## Finding the biaxial strain in the (100) plane that gives Pb4TeSeS2 (Pm) a chosen band gap

At what biaxial strain in the (100) plane does the band gap of Pb4TeSeS2 (Pm) come to 0.28 eV, give or take 0.01 eV? This search answers the question with LDA (VWN) calculations run in FLEUR MaX-R8.1. The structures were not relaxed with the method used for these calculations. They come from an earlier relaxation with rev-vdW-DF2. Runs are available at 0, +0.75, +1.5 and +2.25 % and at no other settings.

At +2.25 %, the starting point, the calculation yields 0.16 eV. With the starting setting at the edge of what is available and its result below the target, the search can only proceed in one direction. It moves to +1.5 %, where the calculation returns 0.21 eV. At +0.75 %, the available setting closest to the linear estimate of +0.45 % from the last two runs, the result is 0.26 eV. The change was in the right direction but too small. Going further, to 0 %, gives 0.28 eV. That is within the tolerance, and the search stops here, after four runs in total.

Below is a summary of all runs described in this section, in the order in which they were carried out.

| strain (%) | band gap (eV) |
|---|---|
| 2.25 | 0.16 |
| 1.5 | 0.21 |
| 0.75 | 0.26 |
| 0 | 0.28 |